The task is to find a biaxial strain in its plane for GeSnBi4Se8 (single layer). At that biaxial strain in its plane, the mean nearest-neighbour distance should be 2.804 Å, within 0.001 Å. Calculations with PBEsol in GPAW answer this. The settings at which a calculation may be performed are restricted to -1.2, 0, +1.2 and +2.4 %.

At 0 %, the first run yields 2.813 Å.

So far the result was too high. It is known that stretching a crystal usually moves its atoms apart. That pointed to −1.2 % as the next setting. The run gave 2.804 Å. This is within the tolerance. The search ends here.